## Finding the right strain along [0001] under uniaxial stress for the density of ZnSiN2 (P3m1)

Which strain along [0001] under uniaxial stress puts the density of ZnSiN2 (P3m1) at 4.664 g/cm³, allowing 0.006 g/cm³ either way? Runs with PBE in GPAW 26.7.0 provide the answer. Runs were possible at a fixed set of values, namely -1, 0, +1 and +2 %.

We start at 0 %. The result is 4.675 g/cm³. The result is too high. Basic physics says that stretching a crystal usually lowers its density. This makes +2 % the sensible next setting. It returns 4.615 g/cm³. Between 0 % and +2 %, the value crosses the target. The next step is +1 %, within that interval. It returns 4.646 g/cm³. The search stops here with no setting that fits. Neighbouring settings 0 % and +1 % give results on either side of 4.664 g/cm³. Neither is within the tolerance. Setting 0 % comes closest, with 4.675 g/cm³. Linear interpolation puts the target at around +0.4 %.

The table that follows sums up the runs, from first to last.

```
strain (%)  density (g/cm³)
0                     4.675
2                     4.615
1                     4.646
```